Task: find the pressure at which the density of Mg (hcp) reaches 1.90 g/cm³, within 0.01 g/cm³. Calculations with MEAM in LAMMPS. Runs are available only at 0, 2, 4 and 8 GPa.

Start at 2 GPa. Result: 1.83 g/cm³. Value so far is too low. Since pressure raises the density, the next setting is 4 GPa, which gives 1.90 g/cm³. This is within the tolerance around the target of 1.90 g/cm³, so the search ends here after two runs.